Using SevenNet 0.13.0 and SevenNet-l3i5, a series of runs was performed on Cs2GeSnI6 (P4/m) to locate the strain along [001] under uniaxial stress at which its volume per atom equals 45.91 Å³ within 0.04 Å³. Calculations are available only at -3, -2, -1 and 0 %.

At 0 %, the initial calculation yields 46.11 Å³. So far the value is too high. It is known that stretching a crystal usually gives it more volume. The search therefore continues with -1 %, and the result is 45.90 Å³. The run at -1 %, giving 45.90 Å³, lies within the tolerance, which ends the search after two runs. An interpolation between the runs places the exact target of 45.91 Å³ near -0.95 %.